## Determination of the pressure at which YFeNi4Se8 (F-43m) attains a specified change in volume per atom

The question considered is which pressure brings the change in volume per atom of YFeNi4Se8 (F-43m) to −4.210 %, with a tolerance of 0.300 %. It is answered by PBE calculations in VASP. The search is restricted to the computed settings, namely 1.5, 3, 4.5 and 6 GPa.

Starting at 4.5 GPa, the value obtained is −5.854 %.

The result lies below the target. To establish the direction, a second calculation is performed at 3 GPa, which yields −4.013 %. With this result the target of −4.210 % is met within the tolerance, and the search ends.